Which of 13 films with (11-20) faces reaches a surface energy of 0.483 J/m² within 0.060 J/m²? We answer this by calculating each candidate in turn with PET-OMat-S in UPET. From earlier calculations, the mean nearest-neighbour distance of each candidate is known:

| candidate | crystal structure | film | mean nearest-neighbour distance (Å) |
|---|---|---|---|
| GaAlAs2(11-20) | R3m | 12.0 Å | 2.4669 |
| CoCu(11-20) | R-3m | 6.2 Å | 2.3947 |
| Al3GaInP5(11-20) | R3m | 3.9 Å | 2.3323 |
| WN(11-20) | WC type | 9.9 Å | 2.1562 |
| Al3NiPd(11-20) | P3m1 | 4.1 Å | 2.4656 |
| NiAg(11-20) | WC type | 9.6 Å | 2.5087 |
| GaIn2N3(11-20) | P3m1 | 5.1 Å | 2.0025 |
| CuAuSnBi(11-20) | P3m1 | 6.7 Å | 2.6876 |
| AlGaInP3(11-20) | P3m1 | 4.0 Å | 2.3503 |
| HfTiVN3(11-20) | P3m1 | 7.7 Å | 2.0141 |
| CoAg(11-20) | WC type | 6.8 Å | 2.4819 |
| NaYbS2(11-20) | R-3m | 7.7 Å | 2.6321 |
| Al3GaSb4(11-20) | R3m | 10.9 Å | 2.6820 |

Earlier work on films with (11-20) faces shows the surface energy mostly falling as the mean nearest-neighbour distance rises, so candidates with a larger mean nearest-neighbour distance are expected to have a lower surface energy.

For GaIn2N3(11-20), the first candidate, we obtain a surface energy of 1.319 J/m².

The result exceeds the target. We therefore pick Al3GaInP5(11-20), whose mean nearest-neighbour distance is larger at 2.3323 Å, and obtain 0.604 J/m².

From a linear estimate, the target lies at a mean nearest-neighbour distance of about 2.3881 Å. Among the candidates left, CoCu(11-20) is closest with 2.3947 Å, giving 2.021 J/m².

CoCu(11-20) breaks the rule of thumb, since its result moves away from the target. Other factors besides the mean nearest-neighbour distance matter, so the search continues. Since the value lies above the target, we choose a larger mean nearest-neighbour distance and calculate CuAuSnBi(11-20) (2.6876 Å), which gives 0.528 J/m².

That matches the target of 0.483 J/m², and the search stops after four runs.